Which of 9 crystals of four elements has a shear modulus of 13 GPa, within 3 GPa? To answer this, the shear modulus was calculated for one candidate at a time with MACE-MPA-0+D3(BJ) in MACE. For reference, the table below lists the formation energy of all candidates, taken from earlier calculations.

| candidate | formation energy (eV/atom) |
|---|---|
| HfTiSn2O8 (Imm2) | -2.67 |
| TiSn3Se5S3 (P3m1) | -0.62 |
| Sr2HfGeO6 (Fm-3m) | -3.11 |
| Sc2GaInO6 (R3) | -2.82 |
| YAl2InO6 (Cm) | -2.96 |
| ZnCd3Te2Se2 (Cmm2) | -0.46 |
| MgZnCd2Te4 (P3m1) | -0.46 |
| ZnAl2SnO6 (P-3m1) | -2.33 |
| Sc2SiSnO7 (Cm) | -2.99 |

Among crystals of four elements, a higher formation energy has mostly gone with a lower shear modulus in earlier results, and the choice of candidates follows this trend.

To begin, Sc2GaInO6 is taken, giving a shear modulus of 74 GPa. As the value is above the target, TiSn3Se5S3 is chosen next for its higher formation energy of -0.62 eV/atom, and it gives 19 GPa. The value lies above the target. The search therefore moves to ZnCd3Te2Se2, whose formation energy of -0.46 eV/atom is higher, and obtains 14 GPa. The search stops with ZnCd3Te2Se2, which gives 14 GPa and so meets the target.